The aim is to find, among 13 crystals that contain potassium, one with a formation energy of −1.48 eV/atom, to within 0.06 eV/atom. The formation energy is calculated with PBEsol in VASP 6.6.1, one candidate at a time. Below is the volume per atom of each candidate, taken from earlier calculations.

| candidate | volume per atom (Å³) |
|---|---|
| K2BiSbTe4 (C2/m) | 35.39 |
| KCeCo2O6 (P4/mmm) | 10.53 |
| KAg2SbTe4 (I-42m) | 35.11 |
| K10BrN3 (P-6m2) | 35.74 |
| K2TlBiCl6 (Fm-3m) | 35.56 |
| K2Hg3Ge2S8 (C2) | 25.80 |
| K2ZnH4 (I4/mmm) | 13.99 |
| KAlSe2 (C2/c) | 29.28 |
| K2Li2SeS (Imma) | 22.45 |
| RbKY2Cd2As4 (Cm) | 26.37 |
| KPTeH2O3 (Cm) | 16.26 |
| K2TeO3 (P-3) | 19.88 |
| KPbCl3 (cubic perovskite) | 35.00 |

The choice is guided by earlier results for crystals that contain potassium: where the volume per atom is larger, the formation energy is mostly higher too.

First comes K2BiSbTe4. Its formation energy is −0.55 eV/atom. Above target. Next is K2Li2SeS, whose volume per atom is smaller, at 22.45 Å³. It returns −1.23 eV/atom. A straight line through the last two results puts the target at a volume per atom of about 17.69 Å³. Of those left, KPTeH2O3 comes nearest (16.26 Å³) and gives −1.44 eV/atom. Close enough to −1.48 eV/atom, so this crystal is the one looked for.